Here the biaxial strain in the (0001) plane is varied until the density of NbWSe2S2 (P3m1) lies within 0.010 g/cm³ of 7.565 g/cm³. Every run uses LDA and the program GPAW. The settings at which a run can be made are -2.4, -1.6, -0.8 and 0 %, and none besides.

A first calculation at 0 % yields 7.372 g/cm³. As the current value is too low and stretching a crystal usually lowers its density, the search moves to -0.8 %. This gives 7.468 g/cm³. From a linear estimate, about -1.61 % should hit the target. The closest available setting is -1.6 %, and its result is 7.567 g/cm³. This is within the tolerance, so the search stops here.